### Finding the strain along [001] under uniaxial stress that gives K2TaNbO6 (P4/mmm) a target maximum zone-centre phonon frequency without LO shift

We want the maximum zone-centre phonon frequency without LO shift of K2TaNbO6 (P4/mmm) to come to 702.85 cm⁻¹, give or take 9.00 cm⁻¹, and we look for the strain along [001] under uniaxial stress that does this. Each run is a PBE calculation in the unnamed plane-wave code. Our choice is restricted to -2.4, -1.2, 0, +1.2 and +2.4 %, because these are the only settings at which a run can be done.

At -1.2 %, the starting point, the result is 832.66 cm⁻¹. We are above the target and need a second point to find the direction. At 0 % the result is 785.80 cm⁻¹. Fitting a straight line through the last two results gives about +2.1 %. The next run is at +2.4 %, as close as we can get, and it gives 698.60 cm⁻¹. Since this lies within the tolerance, we stop here.